Calculations with PBE+D3(BJ) in GPAW 26.7.0 are used to find which of 14 crystals of space group P-4m2 has a density of 5.378 g/cm³, within 0.100 g/cm³. They are made for one candidate at a time. Before any calculation, we have the mean atomic mass of each candidate, as listed below.

```
candidate,mean atomic mass (u)
BeCuCl4,35.73
LiAlCl4,29.29
InBN2,38.41
Zn2SeS,60.45
CdHgBr4,105.44
CuHgI4,128.62
GaInAs2,83.60
MgHgI4,122.08
CdHgI4,136.77
Cd2TeSe,107.85
InCuSe2,84.08
Al2AsP,39.96
AlGaBi2,128.67
MgHgCl4,61.12
```

The choice is guided by what earlier results show for crystals of space group P-4m2: a higher mean atomic mass usually comes with a higher density. We begin with AlGaBi2 and obtain 6.683 g/cm³. The result lies above the target. We therefore turn to a crystal with a lower mean atomic mass, namely InCuSe2 (84.08 u), and obtain 5.718 g/cm³. Joining the last two results by a straight line, we expect the target at a mean atomic mass of about 68.37 u. Among those left, MgHgCl4 (61.12 u) is nearest and gives 3.819 g/cm³. A straight line through the last two points meets the target at a mean atomic mass of about 79.97 u. The nearest candidate left, GaInAs2 with 83.60 u, gives 5.403 g/cm³. With this, the crystal that matches the target of 5.378 g/cm³ has been found.